Question for this entry: at which pressure does the volume per atom of AlBN2 (Amm2) come to 9.92 Å³ (within 0.06 Å³)? I answer it with PBE+D3(BJ) runs in Quantum ESPRESSO 7.5. I can only run the calculations at 0, 2, 4 and 6 GPa.

First setting tried: 0 GPa. Result: 10.77 Å³.

The current value is too high, and pressure lowers the volume per atom. That points me to 2 GPa, which came out at 10.27 Å³.

The last two runs, joined by a straight line, point to about 3.4 GPa. The closest I can take is 4 GPa, which gives 9.92 Å³.

Close enough to 9.92 Å³. Search done.